Find, among 17 crystals of space group I-4m2 that contain nitrogen, one with a mean nearest-neighbour distance of 2.271 Å within 0.010 Å. Each candidate is calculated in turn with PET-OMat-S in UPET 0.3.1. For each candidate, the mean atomic mass is given:

```
candidate  mean atomic mass (u)
Mg2VBiN4                  45.57
Al3P2N                    26.15
AlIn2N3                   49.77
In3P2N                    70.07
Ga3As2N                   62.17
Hf4C2N                   107.43
Al2InN3                   35.13
Ti2Ru2CN                  53.98
CaMgTa2N4                 60.29
AlGa2PN2                  37.57
Ti2W2CN                   81.57
Ga3P2N                    47.52
AlGa2As2N                 55.05
Ga5In2N7                  48.31
Al2InB5N8                 20.93
LaMg2TaN4                 53.06
Ga3SbN2                   59.82
```

Earlier results for crystals of space group I-4m2 that contain nitrogen show mean atomic mass and mean nearest-neighbour distance mostly rising together: a higher mean atomic mass, a larger mean nearest-neighbour distance. The next candidate is chosen accordingly.

The first candidate is Ga3P2N, with a mean nearest-neighbour distance of 2.213 Å.

This is too low, so a crystal with a higher mean atomic mass comes next: AlGa2As2N, with a mean atomic mass of 55.05 u. It gives 2.272 Å.

The search ends here: this crystal is the one sought, after two runs.